Among 10 crystals that contain zirconium, we search for one with a formation energy of −2.699 eV/atom within 0.100 eV/atom, calculating each candidate separately with PBEsol in GPAW 26.7.0.

Below, the table lists the mean atomic mass of each candidate, which is already known.

```json
[
  {"candidate": "Zr4Al2CN", "structure": "P312", "mean atomic mass (u)": 55.61},
  {"candidate": "Sr2ZrHfO6", "structure": "I4/m", "mean atomic mass (u)": 54.09},
  {"candidate": "ZrTaCl6", "structure": "Fm-3m", "mean atomic mass (u)": 60.61},
  {"candidate": "ZrTi3O8", "structure": "P2/m", "mean atomic mass (u)": 30.23},
  {"candidate": "ZrCuWO6", "structure": "P4_2nm", "mean atomic mass (u)": 48.29},
  {"candidate": "Zr2CuPt", "structure": "P4/mmm", "mean atomic mass (u)": 110.27},
  {"candidate": "Y2ZrHfO7", "structure": "Cm", "mean atomic mass (u)": 50.87},
  {"candidate": "Zr3TaC4", "structure": "Pm-3m", "mean atomic mass (u)": 62.83},
  {"candidate": "Ca2ZrSnO6", "structure": "Amm2", "mean atomic mass (u)": 38.61},
  {"candidate": "ZrHf3Si4", "structure": "Pmmm", "mean atomic mass (u)": 92.38}
]
```

Among crystals that contain zirconium, a higher mean atomic mass has mostly come with a higher formation energy in earlier results. The search used this to decide which candidate to try. Starting with ZrTaCl6, the calculated formation energy is −1.357 eV/atom. Because this is too high, we move to a lower mean atomic mass and calculate ZrTi3O8, whose mean atomic mass is 30.23 u. This gives −3.159 eV/atom. A straight line through the last two results puts the target at a mean atomic mass of about 37.99 u. Of the remaining candidates, Ca2ZrSnO6 comes nearest (38.61 u), and it gives −2.747 eV/atom. The result matches the target of −2.699 eV/atom within the tolerance, so this crystal is the one sought.